**CsPbBr3 (cubic perovskite): solving for the strain along [001] under uniaxial stress at a wanted minimum direct gap**

For CsPbBr3 (cubic perovskite), I searched for the strain along [001] under uniaxial stress that gives a minimum direct gap of 1.098 eV within 0.020 eV, using PBEsol in VASP. Only -4.5, -3, -1.5 and 0 % can be run, and nothing in between.

At -1.5 % the result is 1.328 eV.

That is too high, and one run does not show which direction helps, so I ran -3 % as well: 1.219 eV.

The last two runs, joined by a straight line, reach the target at roughly -4.7 %. At -4.5 %, the nearest possible setting, the result is 1.093 eV.

This meets the target within the tolerance. Total: three runs.